At which share of In replaced by Al does the volume per atom of GaIn3P4 (P-43m) come to 21.496 Å³, within 0.200 Å³? Calculations with PBEsol in VASP are used to answer this. No runs can be made at settings other than 0, 33.3, 66.7 and 100 %.

The first run, at 33.3 %, gives 22.693 Å³. The value is too high. A single run gives no direction, so a second run follows at 0 %, giving 23.977 Å³. A straight line through the last two runs reaches the target at about 64 %. The nearest available setting is 66.7 %, which gives 21.495 Å³. This run is within the tolerance. No further settings are tried.